The aim of this experiment is to find the strain along [100] under uniaxial stress at which WMo2Si6 (C222) has a density of 7.545 g/cm³, with a tolerance of 0.009 g/cm³. The runs use PBEsol in Quantum ESPRESSO 7.5. We can perform runs at -2, -1, 0, +1 and +2 %, but at no other settings.

We begin at 0 %, which yields 7.587 g/cm³. The value so far is too high. Since stretching a crystal usually lowers its density, the next run moves to +2 %, which gives 7.493 g/cm³. Assuming a straight-line dependence through the last two runs, the target would be met at about +0.9 %. At +1 %, the nearest available setting, the result is 7.540 g/cm³. The deviation from the target is now within the tolerance. The search therefore ends after three runs.

The table below lists all runs described above, in the order in which they were carried out.

```
strain (%)  density (g/cm³)
0                     7.587
2                     7.493
1                     7.540
```